**A screen of crystals of three elements for a chosen formation energy**

We screened 9 crystals of three elements for a formation energy of −0.96 eV/atom, within 0.10 eV/atom, by calculating one candidate at a time with PW91 in SIESTA.

Earlier calculations had provided the mean nearest-neighbour distance for every candidate, as summarised in the following table.

| candidate | structure | mean nearest-neighbour distance (Å) |
|---|---|---|
| Li12Ag3Hg | Pm-3m | 2.773 |
| AlCuO2 | R3m | 1.842 |
| K10BrN3 | P-6m2 | 2.891 |
| TiTaMo10 | I4/mmm | 2.738 |
| Al2CuAg | Imm2 | 2.667 |
| Ta3WO8 | Pmmm | 2.018 |
| LaLuO3 | R-3c | 2.241 |
| HfTiC2 | R-3m | 2.237 |
| Ga3In2P5 | R3m | 2.443 |

Candidates were chosen according to earlier findings for crystals of three elements, in which a larger mean nearest-neighbour distance mostly accompanied a higher formation energy. We began with Al2CuAg, which gave −0.07 eV/atom. Since the value exceeded the target, the next candidate was chosen with a smaller mean nearest-neighbour distance. The calculation for Ga3In2P5 (2.443 Å) yielded −0.32 eV/atom. Drawing a straight line through the last two results gave an estimated mean nearest-neighbour distance of about 1.870 Å. The closest remaining candidate was AlCuO2, with 1.842 Å, which gave −1.67 eV/atom. A linear estimate from the last two results indicated a mean nearest-neighbour distance of about 2.158 Å. The nearest remaining candidate, HfTiC2 (2.237 Å), yielded −0.97 eV/atom. The result met the target of −0.96 eV/atom within the tolerance, and this crystal was taken as the one sought.